Determination of the strain along [0001] under uniaxial stress that sets the transverse strain of ReB2 (P6_3/mmc)

This search looks for the strain along [0001] under uniaxial stress that gives ReB2 (P6_3/mmc) a transverse strain of -0.090 %, allowing 0.020 %. All runs are done in VASP 6.6.1 with PBEsol. Runs are possible only at the following settings: -1, -0.5, +0.5 and +1 %.

The first run, at -0.5 %, gives 0.079 %. So far the result is too high. It is known that a crystal that is stretched in one direction usually shrinks across it. The next setting is therefore +1 %, and it yields -0.154 %. A straight line through the two latest results gives about +0.59 %. The nearest setting that can be used is +0.5 %. It gives -0.077 %. This meets the target of -0.090 % within the tolerance, and the search is complete after three runs.